Control of in-plane stress in Ta3VC4 (P2_1/m) by biaxial strain in the (001) plane

The objective is an in-plane stress of 4.168 GPa for Ta3VC4 (P2_1/m), to within 1.000 GPa, by adjusting the biaxial strain in the (001) plane. Each run is a PET-OMAD-S calculation in UPET. Calculations are available only at the following settings: -2, -1, +1 and +2 %.

The first run, at -2 %, gives -10.323 GPa. At this stage the result is too low. It is known that more stretching needs more tensile stress. The search therefore moves to -1 %, where the value is -4.976 GPa. Using a linear estimate from the last two runs, the target lies at about +0.7 %. The nearest available setting, +1 %, gives 4.705 GPa. This is within the tolerance of the target, and the search ends.